### Finding the biaxial strain in its plane that gives CuTe (single layer) a chosen mean nearest-neighbour distance

This part searches for a value of the biaxial strain in its plane that brings the mean nearest-neighbour distance of CuTe (single layer) to 2.581 Å. Results within 0.001 Å count as a match. The method is PBEsol, and the program is VASP 6.6.1. Runs are possible only at the following settings: 0, +0.5, +1 and +1.5 %.

The first calculation is at 0 %. The result is 2.578 Å. So far the result is too low. Since stretching a crystal usually moves its atoms apart, the next setting should be +1 %. The run with +1 % gives 2.584 Å. I drew a straight line through the last two results. It meets the target at about +0.50 %. The nearest setting is +0.5 %, which gives 2.581 Å. The target of 2.581 Å is met within the tolerance. The search took three runs.